# GeSnS2 (P2_1/c): the share of S replaced by Se for a given formation energy

Wanted is the share of S replaced by Se at which the formation energy of GeSnS2 (P2_1/c) comes to −0.4702 eV/atom, give or take 0.0060 eV/atom. The answer comes from calculations with rev-vdW-DF2 in Quantum ESPRESSO 7.5. The available settings are limited to 0, 12.5, 50, 87.5 and 100 %.

At 87.5 %, the first calculation gives −0.3639 eV/atom. This is too high. One run does not show which way to go, so a second run follows at 50 %. It gives −0.4056 eV/atom. The value moved the right way but is still short of the target. Going on to 0 % gives −0.4711 eV/atom. This is within the tolerance. The search ends. For exactly −0.4702 eV/atom, interpolation between the runs gives about 0.7 %.